We look among 14 crystals of space group R-3m for one with an effective hole mass of 0.350 mₑ, within 0.030 mₑ. The effective hole mass is calculated with GLLB-SC in GPAW, one candidate after another. The geometries entering these calculations come from an earlier relaxation with r2SCAN. The following table gives the minimum direct gap for each candidate. All values come from earlier calculations.

| candidate | minimum direct gap (eV) |
|---|---|
| SrAs2C | 1.54 |
| TaCuN2 | 2.16 |
| CaSnN2 | 2.08 |
| B6Sb | 3.24 |
| TlBiSe2 | 0.80 |
| B6P | 3.82 |
| Mg2TeSe | 2.67 |
| K3Cu3As2 | 3.00 |
| CaGeN2 | 3.04 |
| HfGe5N8 | 2.00 |
| SrP2C | 1.86 |
| MgCN2 | 7.23 |
| NaTaN2 | 3.31 |
| TlBiS2 | 1.27 |

The search is guided by a trend seen in earlier results for crystals of space group R-3m, namely that those with a larger minimum direct gap mostly also have a larger effective hole mass.

1. The first candidate is SrAs2C. Its effective hole mass is 0.307 mₑ.
2. Too low. Following the rule of thumb, we move to a larger minimum direct gap and calculate HfGe5N8 (2.00 eV), which gives 0.479 mₑ.
3. If the value changed linearly with the minimum direct gap, the target would lie at about 1.66 eV. Of the candidates still open, SrP2C (1.86 eV) is the closest, and it gives 0.374 mₑ.

With this value inside the tolerance, the search is complete after three runs, and this crystal is the one sought.